For ZrHf2TiN4 (Cm), a density of 10.31 g/cm³ is wanted, within 0.04 g/cm³. The biaxial strain in the (010) plane that gives it is found from PBE calculations in CP2K. Runs are possible only at -3, -1.5, 0, +1.5 and +3 %.

First, -3 % is tried. It gives 10.59 g/cm³. The present value is too high. The side to search is set by a known relation: stretching a crystal usually lowers its density. Accordingly -1.5 % is used. It yields 10.39 g/cm³. The target is approached but not reached. A run further on, at +1.5 %, gives 9.98 g/cm³. Between -1.5 % and +1.5 %, the target is crossed. Next, 0 % is chosen. The result is 10.18 g/cm³. No setting meets the tolerance. The target of 10.31 g/cm³ lies between the results of -1.5 % and 0 %, which are neighbours among the available settings. Neither result is close enough. The nearest is obtained with -1.5 %, at 10.39 g/cm³. A straight line between the two results reaches the target at about -0.9 %.